# Tuning the minimum direct gap of InAlN2 (P3m1) by strain along [0001] under uniaxial stress

The minimum direct gap of InAlN2 (P3m1) is to reach 1.52 eV, within 0.02 eV, by a suitable choice of strain along [0001] under uniaxial stress. Calculations with G0W0@PBE in ABINIT find it. Before these calculations, the crystal structures were relaxed with PBEsol. The available settings are limited to -1.5, -0.75, 0, +0.75 and +1.5 %.

The first run, at 0 %, gives 1.71 eV.

This is too high, and one run cannot show which way to go, so a second run is made at -0.75 %. It gives 1.79 eV.

By a straight line through the last two runs, the target lies at about +1.78 %. Running +1.5 %, the closest available, yields 1.53 eV.

The result meets the target 1.52 eV within the tolerance, so no further run is needed.

The runs are listed below in the order in which they were made.

| strain (%) | minimum direct gap (eV) |
|---|---|
| 0 | 1.71 |
| -0.75 | 1.79 |
| 1.5 | 1.53 |